## Biaxial strain in the (001) plane required for a target in-plane stress in NiPS3 (C2/m)

The question is which biaxial strain in the (001) plane brings the in-plane stress of NiPS3 (C2/m) to 0.92 GPa, within 0.20 GPa. Calculations with LDA in CP2K 2026.2 answer it. The available settings are limited to -1, -0.5, +0.5 and +1 %.

Run 1 at −1 % yields −2.19 GPa. Current result: too low. Because more stretching needs more tensile stress, the search moves to −0.5 %. Result: −1.07 GPa. By a linear estimate the target lies at about +0.39 %. The next run is at the nearest available setting, +0.5 %: 1.05 GPa. The target was 0.92 GPa. This result is within tolerance, and the search stops here.